## Selecting a crystal by maximum zone-centre phonon frequency without LO shift from crystals of space group Amm2

Candidates come from a set of 12 crystals of space group Amm2, and PBEsol calculations in the unnamed plane-wave code give the maximum zone-centre phonon frequency without LO shift of each in turn until one reaches 851.0 cm⁻¹, within 20.0 cm⁻¹.

Earlier calculations provide the following values of the mean nearest-neighbour distance for the candidates.

```
candidate  mean nearest-neighbour distance (Å)
SrTi2PbO6                                 2.01
VW2CN2                                    2.13
Ga4As3P                                   2.41
BaNb6O16                                  1.98
BaCaZr2O6                                 2.14
RhRu11                                    2.62
NbW2CN2                                   2.17
AlInB2P4                                  2.13
NbInPb2O6                                 2.03
ScPb2SbO6                                 2.08
Si5Pb3                                    2.48
Si5C3                                     1.83
```

The choice follows a trend in earlier results for crystals of space group Amm2: where the mean nearest-neighbour distance is larger, the maximum zone-centre phonon frequency without LO shift is mostly lower. We start with Si5Pb3, which gives 450.2 cm⁻¹. This is too low, so the next candidate has a smaller mean nearest-neighbour distance: SrTi2PbO6, at 2.01 Å. It gives 719.5 cm⁻¹. The result lies below the target. We move to a smaller mean nearest-neighbour distance and take Si5C3 (1.83 Å), which yields 846.1 cm⁻¹. With this result, the crystal matches the target, and the search finishes.